# Matching a target band gap within a set of crystals of space group P-4m2 that contain sulfur

The task is to find, among 10 crystals of space group P-4m2 that contain sulfur, a crystal with a band gap of 0.8 eV within 0.1 eV. We calculate one candidate after another with G0W0@PBE, using VASP. The calculations use crystal structures that we relax beforehand with PBEsol. Each candidate comes with a known mean atomic mass, listed in the table below.

| candidate | mean atomic mass (u) |
|---|---|
| ZrHfS4 | 66.33 |
| CdHgS2 | 94.28 |
| MgZnS2 | 38.45 |
| Be2TeS | 44.42 |
| ZnHgS2 | 82.52 |
| ZrSO | 46.43 |
| HfTiS4 | 59.10 |
| Zn2TeS | 72.60 |
| HgPbS2 | 117.98 |
| Cd2SeS | 83.96 |

Among crystals of space group P-4m2 that contain sulfur, a higher mean atomic mass mostly goes with a smaller band gap, according to earlier results. This guides which candidate I pick next.

The first candidate is ZnHgS2, and its band gap is 1.1 eV. Since the last value is too high, the next candidate is CdHgS2, with a higher mean atomic mass of 94.28 u. We obtain 0.7 eV. The search stops here, after two runs, because this crystal meets the target closely enough.